The question addressed was at which thickness of a film with (110) faces the band gap of BN (zinc blende) attains 1.037 eV, within 0.100 eV. It was answered by r2SCAN calculations performed with the unnamed plane-wave code. Calculations can be performed only at the following settings: 3.8, 7.6, 11.5 and 15.3 Å.

Initially, 7.6 Å was used, and 3.044 eV was obtained. The first value lies above the target. To establish which way to proceed, a second run was carried out at 11.5 Å. The result was 3.070 eV. The previous change increased the deviation from the target. The direction was therefore reversed, and a run at 3.8 Å gave 1.063 eV. This lies within the tolerance, and the search is ended.